Which of these 10 crystals of space group P4/nmm has a phonon-limited resistivity at 300 K of 9.54 μΩ cm, within 0.40 μΩ cm? We find out by calculating phonon-limited resistivity at 300 K for one candidate after another with r2SCAN in the unnamed code. The table below collects the Fermi velocity of the candidates, as found in earlier calculations.

```
candidate	mean Fermi velocity (×10⁵ m/s)
PdRu	4.76
TaMo	7.29
ZrCu	5.03
WMo	5.56
ZrAu	4.91
NiRu	3.60
IrRu	6.67
PtRu	5.65
RhRu	5.70
PtRh	3.58
```

Earlier results for crystals of space group P4/nmm show that those with a higher Fermi velocity mostly have a lower phonon-limited resistivity at 300 K. We can use that to guide the choice.

First up is IrRu: 8.05 μΩ cm.

Since the result is below the target, we pick RhRu with its lower Fermi velocity of 5.70 ×10⁵ m/s. That gives 8.92 μΩ cm.

The linear estimate from the last two results says Fermi velocity should be about 5.01 ×10⁵ m/s. We take ZrCu, with 5.03 ×10⁵ m/s, the closest left, and get 19.21 μΩ cm.

A straight line through the last two results puts the target at a Fermi velocity of about 5.66 ×10⁵ m/s. The closest remaining candidate is PtRu, at 5.65 ×10⁵ m/s, and it gives 9.25 μΩ cm.

This crystal fits, and the search ends after four runs.